The question is which of 10 crystals of four elements has a mean nearest-neighbour distance of 2.0461 Å, within 0.0300 Å. I calculated the mean nearest-neighbour distance one candidate at a time with PBE in VASP. The mean atomic mass is already known for every candidate, as listed below.

```
candidate   structure  mean atomic mass (u)
CsInSn2O6      P4/mmm                 58.11
Cd2GeSnO6          R3                 51.22
PdPtSiGe           Pm                100.55
HfNb3S4O4        Cmmm                 54.12
HfTi4C2N3        Imm2                 43.60
CaLi2SiO4       I-42m                 18.25
Mn3Co3AsP2      P-62m                 53.16
MgGaInO4         Imma                 38.98
Ag4SiCO6           C2                 47.30
ScTaGe3Pb          C2                108.50
```

Earlier results for crystals of four elements suggest that the mean nearest-neighbour distance is mostly larger when the mean atomic mass is higher. That guided my choice.

First I calculated ScTaGe3Pb and got 2.7817 Å.

With the value too high, the next candidate is HfTi4C2N3, with a lower mean atomic mass (43.60 u). It yields 2.1437 Å.

Fitting a straight line to the last two results, the target should be at a mean atomic mass of roughly 33.67 u. The closest remaining candidate is MgGaInO4 (38.98 u), which gives 2.0443 Å.

So this crystal is the answer, after three runs.